What we set out to find was the biaxial strain in the (110) plane that brought the minimum optical phonon frequency of AlBP2 (P-4m2) to 189.84 cm⁻¹ within 0.70 cm⁻¹, using PET-OMat-S calculations in UPET. Only the settings -2.25, -1.5, -0.75 and 0 % are admissible for the calculations.

To begin with we ran at 0 %, and the result was 203.91 cm⁻¹. That first run, at the outermost setting, gave a value that was too high. Nothing lay past it, so we went the other way to -1.5 %, and the result was 194.92 cm⁻¹. Joining the last two results with a straight line pointed to about -2.35 % for the target. The run at -2.25 %, the nearest available setting, gave 190.06 cm⁻¹. So we had hit the target within the tolerance and stopped.